Tuning the effective electron mass of LaTaO4 (Cmc2_1) by biaxial strain in the (001) plane

Here we look for the biaxial strain in the (001) plane at which the effective electron mass of LaTaO4 (Cmc2_1) equals 1.01 mₑ, within 0.01 mₑ, based on LDA calculations in Quantum ESPRESSO 7.5. Runs are available only at the following settings: 0, +0.5, +1 and +1.5 %.

The search starts at 0 %, which gives 1.18 mₑ. Since the first value, taken at one end of the available settings, was too high, the remaining candidates all lie on a single side. Next comes +1 %, and it gives 1.06 mₑ. A straight line through the last two runs reaches the target at about +1.42 %. The nearest available setting is +1.5 %, which gives 1.01 mₑ. The result lies within the tolerance, and the search is finished.

All runs from this section are collected below, in the order in which they were made.

\begin{tabular}{lr}
\hline
strain (\%) & electron mass (mₑ) \\
\hline
0 & 1.18 \\
1 & 1.06 \\
1.5 & 1.01 \\
\hline
\end{tabular}